We look for the biaxial strain in the (100) plane at which the mean nearest-neighbour distance of Ta2O5 (Cmmm) equals 1.920 Å, allowing a tolerance of 0.001 Å. The answer comes from calculations with PET-MAD-S 1.6 in UPET 0.3.1. For this question, results exist at -2, -1, 0, +1 and +2 % only.

We begin at 0 %, where the calculation gives 1.934 Å. The value so far is too high. Since stretching a crystal usually moves its atoms apart, the next setting to try is -2 %, which gives 1.920 Å. That result is close enough to the target of 1.920 Å, and no further runs are needed.